Which of 10 crystals that contain tellurium has a volume per atom of 35.8 Å³, within 0.7 Å³? Candidates were calculated one at a time with PBE in the unnamed code.

The table below lists the known mean atomic mass of each candidate.

```
candidate           mean atomic mass (u)
Nb2Te2S (Cmmm)                      94.6
Cd2TeSe5 (Pmm2)                     93.4
Zn5Ag2SiTe8 (Imm2)                  99.5
BiTe5 (P4/mmm)                     141.2
WTe (WC type)                      155.7
Cd3Te2Se (P6_3mc)                  111.9
Be3TeF4 (P1)                        28.8
Mg5Te2 (P4/mmm)                     53.8
Be3Te (P-6m2)                       38.7
Hf4Te (P6/mmm)                     168.3
```

Among crystals that contain tellurium, earlier results had shown that the volume per atom was mostly larger where the mean atomic mass was higher. The candidates were picked with this in mind.

1. The first candidate was BiTe5, with a volume per atom of 52.4 Å³.
2. The result was too high. Next came Mg5Te2, with a lower mean atomic mass of 53.8 u, which gave 26.0 Å³.
3. A straight line through the last two results put the target at a mean atomic mass of about 86.2 u. Of the candidates left, Cd2TeSe5 came nearest, at 93.4 u, and gave 36.2 Å³.

Its result matched 35.8 Å³ within the tolerance, which made it the crystal looked for.